The question considered is which biaxial strain in the (11-20) plane brings the density of WTeO6 (P6/mmm) to 5.682 g/cm³, with a tolerance of 0.020 g/cm³. It is answered by r2SCAN calculations in VASP 6.6.1. Calculations are available only at the following settings: -1.2, 0, +1.2 and +2.4 %.

The first run, at 0 %, gives 5.787 g/cm³. As stretching a crystal usually lowers its density, and the value obtained so far was too high, the search continued with +1.2 %. The result was 5.671 g/cm³. This is within the tolerance, and the search ends here. By interpolation between runs, the setting for exactly 5.682 g/cm³ is about +1.09 %.